Calculations with PBE in VASP 6.6.1 are used to find the pressure at which the maximum zone-centre phonon frequency without LO shift of FeSi (P2_13) is 466.6 cm⁻¹, within 2.0 cm⁻¹. Runs can be performed at 0, 4, 8, 12 and 16 GPa and at no other settings.

At 4 GPa, the first calculation yields 477.9 cm⁻¹.

This is too high, and a single run does not show in which direction to move. A second run is therefore made at 0 GPa, giving 465.9 cm⁻¹. With this result inside the tolerance, the search ends.